This search looks among 13 crystals that contain lead for one with a Debye temperature of 342.24 K, within 10.00 K. Candidates are calculated one by one with PET-OMat-S in UPET.

The mean nearest-neighbour distance of every candidate is known from earlier calculations. We list them below.

```
candidate       structure  mean nearest-neighbour distance (Å)
HfTiPb2N4              Cm                                2.058
CaFe2PbO6          P4/mmm                                2.089
Si6SnPb               R3m                                2.464
ThIrPb              P-62m                                2.966
MgPb3Se4            Pm-3m                                3.045
ZrCuPb2            P4/nmm                                2.911
Hf2SiPbO8            Imm2                                1.934
HfNiPb       half-Heusler                                2.686
NdSn2Pb            P4/mmm                                3.417
SiGe2Pb3             P3m1                                2.755
Si4GePb2C5             Cm                                1.999
Ge7Pb                Pmm2                                2.535
Zn2Pb3Se2S3            Cm                                2.513
```

Among crystals that contain lead, a larger mean nearest-neighbour distance mostly goes with a lower Debye temperature. This follows from earlier results and guides the search.

First, Si4GePb2C5 is calculated. The result is 504.06 K. Too high. A crystal with a larger mean nearest-neighbour distance is next. Ge7Pb has 2.535 Å and gives 262.02 K. The last two results, on a straight line, put the target near 2.357 Å in mean nearest-neighbour distance. The nearest remaining candidate, Si6SnPb (2.464 Å), gives 336.45 K. The value fits the target within the tolerance. The search ends after three runs.